I searched 10 crystals that contain niobium for one with a density of states near the Fermi level of 1.017 states/eV per atom, allowing 0.020 states/eV per atom either way. The density of states near the Fermi level of each candidate came from a separate rVV10 calculation in VASP 6.6.1. Here is the volume per atom of each candidate, taken from earlier calculations:

```
candidate,volume per atom (Å³)
NbWSe4 (P-6m2),22.23
NbTe2 (R3m),28.09
NbN (NiAs type),11.01
NbFeS4 (P-6m2),18.43
TaNb2CN2 (P-6m2),11.41
NbPtSe4 (P2/m),23.38
NbMoTeSe3 (P3m1),23.49
ZrNbPb2O6 (P4mm),14.63
Hf2TaNbN4 (Pmm2),11.47
ZrNb2WN4 (P3m1),11.31
```

For crystals that contain niobium, earlier results suggest a trend: the volume per atom and the density of states near the Fermi level tend to rise together, so those with a larger volume per atom mostly have a higher density of states near the Fermi level. This guides which one to pick.

The first candidate is NbPtSe4, and its density of states near the Fermi level comes out at 0.623 states/eV per atom.

The value is too low. Going to a larger volume per atom leads to NbTe2 at 28.09 Å³, which gives 1.007 states/eV per atom.

That is close enough to 1.017 states/eV per atom, so the search stops with this crystal.